## Adjustment of thickness of a film with (11-20) faces to reach a specified band gap for MgZnTe2 (P3m1)

The thickness of a film with (11-20) faces required for the band gap of MgZnTe2 (P3m1) to reach 3.35 eV, within a tolerance of 0.02 eV, is located by a series of PBE0@PBE runs in GPAW. Prior to these calculations, all structures were relaxed with PBE. Only the settings 6.7, 8.9, 11.2 and 13.4 Å were accessible to the calculations.

At 6.7 Å, a value of 3.74 eV is obtained. The value from the first run at an extreme setting was found to be too high, which left settings on one side only. 8.9 Å was taken next and gave 3.63 eV. The change was in the correct direction yet insufficient. A run further along, at 13.4 Å, yields 3.34 eV. With this value, the target of 3.35 eV is reached within the tolerance after three runs, and the search was stopped.